The question was at which pressure the mean nearest-neighbour distance of B2AsN (P-4m2) reached 1.7364 Å, within 0.0010 Å. We answered it with LDA calculations in Quantum ESPRESSO 7.5. Runs were possible only at 0, 3, 6 and 9 GPa.

The search began at 6 GPa, which gave 1.7436 Å.

Pressure usually brings the atoms closer together. The value so far was too high, so this fixed the side to search. We ran 9 GPa and obtained 1.7360 Å.

This lay within the tolerance of the target, so we stopped.